### Extinction coefficient at 589 nm screening across crystals of two elements

Target: extinction coefficient at 589 nm equal to 2.263 within 0.100, among 10 crystals of two elements. Method r2SCAN, code VASP, one candidate per run.

For reference, here is the band gap of every candidate, taken from earlier calculations:

```
candidate     structure  band gap (eV)
ScN         zinc blende          2.812
Nb5Si3         P6_3/mcm          0.000
MgAs4            P2_1/c          0.338
LiO            P4_2/mnm          3.743
WSi2             P6_222          0.151
AlN            wurtzite          4.936
Ni3Pt        Cu3Au type          0.000
MgSe        zinc blende          3.338
Cd2Si      antifluorite          0.000
GaIr               Pnma          0.000
```

Earlier results for crystals of two elements show that those with a larger band gap mostly have a lower extinction coefficient at 589 nm. That guides the choice here.

First candidate: GaIr, with an extinction coefficient at 589 nm of 3.058. That is above target. Next is MgAs4, with a larger band gap of 0.338 eV. Result: 0.715. From a straight-line estimate the target should lie at a band gap of about 0.115 eV. Next is WSi2 (0.151 eV), giving 2.243. This crystal meets the target within the tolerance. Total: three runs.